## AlInP2 (P-4m2): finding the strain along [001] under uniaxial stress that gives the wanted band gap

We want the band gap of AlInP2 (P-4m2) to be 2.21 eV, give or take 0.01 eV. The setting we change is the strain along [001] under uniaxial stress. Each run is a G0W0@PBEsol calculation in VASP. The crystal structures were relaxed beforehand with a different method, PBEsol. Keep the available settings in mind. They are -1, 0, +1 and +2 %, and nothing in between.

Our first setting is 0 %. It gives 2.17 eV. The result is too low. To see which way to go, we need a second run. At −1 % we get 2.21 eV. Good, that is within the tolerance. No more runs are needed.